What biaxial strain in the (001) plane gives Mn3FeNi4 (P4/mmm) the wanted maximum atomic spin moment

For Mn3FeNi4 (P4/mmm) I look for the biaxial strain in the (001) plane that brings the maximum atomic spin moment to 3.354 μB, give or take 0.004 μB, using PBEsol in Quantum ESPRESSO. The settings available to me are -2, -1, 0, +1 and +2 %, and no others.

At 0 % the first run gives 3.328 μB. Too low. With a single run I cannot tell the direction, so I make a second run at -1 %, which gives 3.307 μB. From a straight line through the last two runs the target should lie at about +1.2 %. At +1 %, the closest I can use, I get 3.343 μB. Drawing a straight line through the last two results, I expect the target near +1.6 %. I run the closest setting, +2 %, and get 3.354 μB. Close enough to 3.354 μB. I stop the search after four runs.